At which biaxial strain in its plane does the mean nearest-neighbour distance of LaLuTe6 (single layer) reach 3.1690 Å, within 0.0030 Å? We answer this with PET-MAD-S 1.6 calculations in UPET. Runs can be performed at -1.5, -0.75, 0, +0.75 and +1.5 %, but not at any intermediate setting.

At 0 %, the first result is 3.1502 Å.

So far the value is too low. We know that stretching a crystal usually moves its atoms apart, so the search continues with +0.75 % and obtains 3.1636 Å.

Going further in the same direction, to +1.5 %, yields 3.1773 Å.

The search ends without a match. Results for +0.75 % and +1.5 %, two adjacent settings, enclose 3.1690 Å but both miss the tolerance. We report +0.75 %, at 3.1636 Å, as the closest, and estimate from a straight line that the target would be reached at about +1.05 %.